The task is to find the strain along [001] under uniaxial stress at which ZnO (zinc blende) has a uniaxial stress of 1.2 GPa, within 0.1 GPa. The runs use PBEsol in ABINIT. Results can be obtained for -2, -1, +1 and +2 %, and for no other settings.

A first calculation at +1 % yields 0.7 GPa.

Next step: +2 %, chosen because the value is too low and more stretching needs more tensile stress. This run gives 1.2 GPa.

That result is close enough to the target of 1.2 GPa, and the search stops after two runs.